To find out which pressure brought the density of Co6WMo (P-6m2) to 11.457 g/cm³ (within 0.020 g/cm³), I did a series of calculations in UPET with PET-OMat-S. The calculations could only be run at 0, 2.5, 5 and 10 GPa.

The first run, at 2.5 GPa, gave 11.574 g/cm³.

The result so far was too high, and pressure raises the density. That pointed to 0 GPa as the next setting, which gave 11.455 g/cm³.

With that run inside the tolerance, the search was complete after two runs.

If one interpolates between the runs, 11.457 g/cm³ exactly would fall at about 0.04 GPa.